**The strain along [010] under uniaxial stress at which MgSiO3 (C2/c) reaches a chosen volume per atom**

The volume per atom of MgSiO3 (C2/c) depends on the strain along [010] under uniaxial stress, and the task is to find the setting at which it equals 11.039 Å³ within 0.010 Å³. All calculations use rigid-ion Morse in LAMMPS. Only the settings -2, -1, 0, +1 and +2 % are available for the runs.

The search begins at +2 %, where the result is 11.167 Å³. Stretching a crystal usually gives it more volume, as is known from physics. With the current value too high, this fixes the side on which the next setting lies, and +1 % was therefore run. Its result was 11.103 Å³.

A straight line through the last two results reaches the target at about 0.0 %. The nearest available setting is 0 %, which gives 11.041 Å³. The value now agrees with the target of 11.039 Å³ within the tolerance, and the search is complete after three runs.